The target is a density of 4.042 g/cm³ for AlInAsP (Pmm2), with a tolerance of 0.007 g/cm³. The setting varied is biaxial strain in the (001) plane. Each run is a PBE calculation in ABINIT. Runs are available only at -1.2, 0, +1.2 and +2.4 %.

At 0 %, the first result is 4.136 g/cm³. A value that is too high calls for a change of setting. It is known that stretching a crystal usually lowers its density. This points to +2.4 %. With +2.4 %, the value is 4.046 g/cm³. The result meets the target within the tolerance. No further runs are needed.